### Finding a crystal with a given maximum zone-centre phonon frequency without LO shift among elemental crystals

Of 9 elemental crystals, one was sought with a maximum zone-centre phonon frequency without LO shift of 156 cm⁻¹, within 8 cm⁻¹. The maximum zone-centre phonon frequency without LO shift was calculated candidate by candidate, using PET-MAD-S 1.6 in UPET.

Values of mean nearest-neighbour distance from earlier calculations, one per candidate:

```
candidate  structure  mean nearest-neighbour distance (Å)
Al               hcp                                 2.82
Pt               hcp                                 2.75
Re          P6_3/mmc                                 2.74
Au               hcp                                 2.90
Te            P3_221                                 2.83
Os               hcp                                 2.68
Si              Ia-3                                 2.32
Rh               hcp                                 2.69
Hf               hcp                                 3.14
```

Earlier results for elemental crystals showed that those with a larger mean nearest-neighbour distance mostly had a lower maximum zone-centre phonon frequency without LO shift. This guided the choice of candidates. A first calculation on Os gave a maximum zone-centre phonon frequency without LO shift of 192 cm⁻¹. Since the value was too high, the next candidate needed a larger mean nearest-neighbour distance. Re, at 2.74 Å, was run and gave 154 cm⁻¹. That matched the target of 156 cm⁻¹ within the tolerance, and the search among crystals stopped here.